## Finding the biaxial strain in the (100) plane that gives AlGa5In2N8 (Cm) a chosen mean nearest-neighbour distance

At which biaxial strain in the (100) plane does the mean nearest-neighbour distance of AlGa5In2N8 (Cm) come to 1.968 Å, within 0.001 Å? This is answered with PET-OMat-S+D3(BJ) in UPET. The available runs are limited to 0, +1.5, +3 and +4.5 %.

The search starts at 0 %. This gives 1.958 Å. So far the value is too low. It is known that stretching a crystal usually moves its atoms apart. The search therefore moves to +3 %, which gives 1.977 Å.

A straight line through the last two runs reaches the target at about +1.6 %. The nearest setting available is +1.5 %. It gives 1.968 Å. This lies close enough to the target of 1.968 Å. The search stops after three runs.